Using PET-MAD-S 1.6 in UPET 0.3.1, we look for the biaxial strain in the (001) plane that brings the mean nearest-neighbour distance of GaInSe2 (I222) to 2.6815 Å, within 0.0020 Å. Calculations are available at -2, -1, 0, +1 and +2 % and at no other settings.

The search begins with a run at +2 %, which gives 2.6914 Å. At this point the value is too high. It is known that stretching a crystal usually moves its atoms apart, so the search moves to 0 %. The result there is 2.6709 Å. A linear estimate from the last two runs puts the target near +1.0 %. The nearest setting we can use is +1 %. It gives 2.6826 Å. That is close enough to 2.6815 Å, and no further runs are needed.